Searching over the share of Br replaced by Cl to reach a target electronic permittivity for LaBr3 (P6_3/m)

For LaBr3 (P6_3/m), we looked for the share of Br replaced by Cl at which the electronic permittivity was 3.919, give or take 0.040. We ran PBEsol in VASP at one setting after another. We restricted ourselves to 0, 16.7, 66.7, 83.3 and 100 %, because no calculations could be carried out at any other setting.

Our first run was at 83.3 %. It gave 4.051. Too high. One run did not tell us the direction, so we made a second one at 16.7 % and got 4.527. That step took us away from the target. We went the other way, to 100 %, and got 3.924. This was within the tolerance, so the search stopped here.